## Step by step: setting the mean nearest-neighbour distance of CaTl (CsCl type) with the shear strain between [001] and [110]

Here we search for the shear strain between [001] and [110] that gives CaTl (CsCl type) a mean nearest-neighbour distance of 3.3061 Å, to within 0.0030 Å. The calculations are done with r2SCAN, using the unnamed code. Only the following settings are open to us for calculations: 0, +1.12, +2.25 and +3.38 %. Any answer must come from one of these.

We begin at +1.12 %. This first run gives 3.3234 Å.

This is too high. From one run alone we cannot tell which way to move, so a second run is made at +3.38 %. It gives 3.2878 Å.

A linear estimate from the last two runs puts the target at about +2.2 %. The nearest setting we can use is +2.25 %, which gives 3.3056 Å.

This is close enough to the target of 3.3061 Å, so the search ends after three runs.